At which pressure does the change in volume per atom of AlNiCu (Imma) reach -0.908 %, within 0.100 %? I answer this with HSEsol calculations in the unnamed plane-wave code. Runs are possible at 1.5, 3, 4.5 and 6 GPa, and at no settings outside this list.

I start at 3 GPa, which gives -1.733 %. Since the result is too low and one point does not show the direction, I add a run at 4.5 GPa. It yields -2.574 %. From the last two runs, a linear estimate gives roughly 1.5 GPa. I use 1.5 GPa, as close as the settings allow, and get -0.891 %. That is within the tolerance, so the search stops here.

The following table gives the complete sequence of runs, in the order I ran them.

\begin{tabular}{lr}
\hline
pressure (GPa) & change in volume (\%) \\
\hline
3 & -1.733 \\
4.5 & -2.574 \\
1.5 & -0.891 \\
\hline
\end{tabular}